This search looks for the biaxial strain in the (11-20) plane at which the band gap of MgGeO3 (R32) comes to 2.817 eV, within 0.020 eV. Each run uses PBE in VASP. Only the values -1.6, -0.8, 0, +0.8 and +1.6 % can be sampled in the calculations.

A first run at 0 % yields 2.733 eV. The value is too low. A second run, at −1.6 %, is needed to see which way to go. It gives 2.875 eV.

From a straight line through the last two points, the target lies at about −0.95 %. The run at −0.8 % gives 2.807 eV. This meets the target of 2.817 eV within the tolerance. The search ends.

The runs are collected in the table that follows, in the order they were carried out.

| strain (%) | band gap (eV) |
|---|---|
| 0 | 2.733 |
| −1.6 | 2.875 |
| −0.8 | 2.807 |